For ZrHfTi2Si4 (Pmmm), we look for the pressure at which the lattice parameter c equals 7.709 Å within a tolerance of 0.008 Å. The answer is found by running PET-OMAD-S calculations in UPET 0.3.1 at several settings. Because runs are possible only at 0, 3, 6 and 12 GPa, any setting outside this list lies beyond what the data set can address.

The search begins at 0 GPa, where the result is 7.732 Å. The value so far was too high, and since pressure usually shortens the lattice parameters, the search moved to 3 GPa, which gave 7.691 Å. Although the target of 7.709 Å lies between the results of 0 GPa and 3 GPa, which are neighbours among the available settings, neither result is within the tolerance, so no setting was found. Of the two, 3 GPa is closer, at 7.691 Å, and a straight line through both results reaches the target near 1.7 GPa.